The question is at which biaxial strain in the (0001) plane the maximum zone-centre phonon frequency without LO shift of TaVN2 (P-6m2) reaches 630 cm⁻¹, within 2 cm⁻¹. It is answered by PBEsol calculations in VASP. No settings other than -2, -1, 0, +1 and +2 % are accessible for the runs.

The search is started at 0 %, where 652 cm⁻¹ results. The result is too high, and the direction cannot be told from a single run. At −2 %, 676 cm⁻¹ is then found. About +1.8 % is obtained as a linear estimate from the last two runs. +2 % is the nearest setting available, and 630 cm⁻¹ is found there. This result is accepted, as it falls within the tolerance of the target. The search required three runs.